Looking through crystals of three elements for a given formation energy

This section describes a search among 11 crystals of three elements for a formation energy of -1.25 eV/atom, allowing 0.10 eV/atom. Candidates are calculated one at a time with PBE in VASP 6.6.1.

We begin from the mean nearest-neighbour distance of the candidates, taken from earlier calculations and given in the table that follows.

| candidate | mean nearest-neighbour distance (Å) |
|---|---|
| HfGeO4 (Pmn2_1) | 1.9604 |
| MnFe2Pt3 (P4/mmm) | 2.6953 |
| Hf3Si3N8 (Imm2) | 1.8097 |
| LaTiO3 (I4/mcm) | 2.1132 |
| MgHgSe2 (P6_3mc) | 2.6343 |
| Si3GeO8 (Imm2) | 1.7879 |
| In2AuSn (P3m1) | 2.9831 |
| TaVC2 (P3m1) | 2.0168 |
| MnGeO4 (Cmmm) | 1.8920 |
| K2InTl (F-43m) | 3.5547 |
| La3InC (Pm-3m) | 2.8389 |

Among crystals of three elements, a larger mean nearest-neighbour distance mostly goes with a higher formation energy, as earlier results show. This tells us which candidates to try first.

For MnFe2Pt3, the first candidate, the calculation yields -0.26 eV/atom.

We are above the target, so a crystal with a smaller mean nearest-neighbour distance comes next. For LaTiO3, with 2.1132 Å, the value is -3.23 eV/atom.

If the value changed linearly with the mean nearest-neighbour distance, the target would lie at about 2.5013 Å. Of the candidates still open, MgHgSe2 (2.6343 Å) is the closest, and it gives -0.71 eV/atom.

Here the search stops with no hit. The rule behind the search, applied to the results gathered so far, calls for a mean nearest-neighbour distance between 2.1132 Å and 2.6343 Å. No candidate left untried lies between these bounds. The best result obtained is still that of MgHgSe2, which gave -0.71 eV/atom.